Using VASP 6.6.1 with PBE0, we search for the strain along [111] under uniaxial stress at which the minimum direct gap of CsPbBr3 (cubic perovskite) equals 2.90 eV to within 0.01 eV. We take the crystal structures as relaxed earlier with PBEsol. The settings open to us are limited to -2.4, -1.6, -0.8 and 0 %, so only these can be considered.

At 0 %, the first calculation yields 2.99 eV. Too high at the first, end-of-range setting. That leaves settings on one side only. The next, -1.6 %, gives 2.93 eV. Fitting a straight line to the last two points, we expect the target at roughly -2.40 %. The closest available choice, -2.4 %, yields 2.90 eV. With this, the target of 2.90 eV is met within the tolerance, and we stop.